Here the search runs over 11 crystals that contain tin: the aim is a minimum direct gap of 1.08 eV, within 0.04 eV, and each candidate is calculated on its own with PBE+D3(BJ) in GPAW 26.7.0. The volume per atom of every candidate is known from earlier calculations and is listed here.

\begin{tabular}{lr}
\hline
candidate & volume per atom (Å³) \\
\hline
SnO2 (P6\_3mc) & 13.2 \\
Sn2Se3S (Cm) & 24.7 \\
HfSn3S8 (P-3m1) & 22.4 \\
TiSn3Se4S4 (P3m1) & 23.1 \\
ZrSnSe4 (P-3m1) & 24.9 \\
HfSn2S6 (P-3m1) & 22.2 \\
Hf2Sn2SeS7 (P3m1) & 22.5 \\
CdSnS2 (R3m) & 26.7 \\
SiSnS4 (P3m1) & 20.1 \\
SnSiO4 (P6\_3) & 19.1 \\
SnSeS (P1) & 24.0 \\
\hline
\end{tabular}

Looking at earlier results for crystals that contain tin, a larger volume per atom generally comes with a smaller minimum direct gap. This trend, limited to crystals that contain tin, shapes the search.

For SnSeS, the first crystal calculated, the minimum direct gap is 0.97 eV. The last result is too low. Going to a smaller volume per atom means TiSn3Se4S4, with 23.1 Å³, and its result is 0.32 eV. Contrary to the rule of thumb, TiSn3Se4S4 takes us further from the target, a reminder that the volume per atom is not the whole story. We carry on. Since the value is below the target, a crystal with a smaller volume per atom comes next. SnSiO4, whose volume per atom is 19.1 Å³, yields 3.08 eV. From the last two results, the linear estimate is a volume per atom of about 22.0 Å³. HfSn2S6 comes nearest among those not yet tried, with 22.2 Å³, and gives 1.58 eV. A straight line through the last two points suggests a volume per atom near 23.2 Å³. Of those left, Hf2Sn2SeS7 (22.5 Å³) comes closest, and yields 1.10 eV. With that result, the search has found its crystal, after five runs.